**Setting the mean nearest-neighbour distance of WP2 (Cmc2_1) by adjusting the thickness of a film with (010) faces**

This search targets a mean nearest-neighbour distance of 2.2751 Å (within 0.0008 Å) for WP2 (Cmc2_1) by varying the thickness of a film with (010) faces. All runs use MACE-MPA-0 in MACE. The settings available to me were 5.5, 11.1, 16.6 and 22.2 Å, and I have no results in between.

The initial run at 5.5 Å gives a value of 2.3014 Å.
My first result, obtained at one limit of the settings, exceeded the target. With only one direction left to explore, I ran 11.1 Å next and obtained 2.2796 Å.
I continue in the same direction to 16.6 Å, as the previous step was too short. It gives 2.2756 Å.
This matches the target of 2.2751 Å within the tolerance, so I stopped the search after three runs.